**Which of the crystals of space group Cc has the wanted formation energy?**

Out of 11 crystals of space group Cc, we wanted the one whose formation energy is -0.63 eV/atom, give or take 0.09 eV/atom. Each candidate was calculated in turn with r2SCAN, using VASP 6.6.1. Here is the volume per atom of each candidate, taken from earlier calculations:

<table>
<tr><th>candidate</th><th>volume per atom (Å³)</th></tr>
<tr><td>SiO2</td><td>15.05</td></tr>
<tr><td>Ga2Te2Se</td><td>30.08</td></tr>
<tr><td>Ga2Te3</td><td>32.03</td></tr>
<tr><td>SnO2</td><td>22.31</td></tr>
<tr><td>Cu2SiS3</td><td>17.41</td></tr>
<tr><td>Si2Ge3Sn</td><td>23.45</td></tr>
<tr><td>YNbZn2O6</td><td>13.00</td></tr>
<tr><td>GeO2</td><td>16.18</td></tr>
<tr><td>Zn2Cd2SnTe5</td><td>33.54</td></tr>
<tr><td>LiAsSe2</td><td>22.56</td></tr>
<tr><td>MgZn2S3</td><td>20.53</td></tr>
</table>

A helpful pattern from earlier work on crystals of space group Cc is that those with a larger volume per atom mostly have a higher formation energy. We can use that to decide which candidate to try.

The search begins with SnO2. Its formation energy is -1.42 eV/atom.

This is less than the target, which points toward a larger volume per atom. Ga2Te2Se, with 30.08 Å³, gives -0.50 eV/atom.

The result is above the target. I therefore moved to a crystal with a smaller volume per atom, namely Si2Ge3Sn (23.45 Å³), which gives 0.04 eV/atom.

This time the rule of thumb failed: Si2Ge3Sn ended up further from the target. Clearly there is more to it than the volume per atom, but the search continues. To bring the value down, I pick LiAsSe2, with a smaller volume per atom (22.56 Å³), and get -0.65 eV/atom.

This is close enough to the target of -0.63 eV/atom, so the search ends here, after four runs.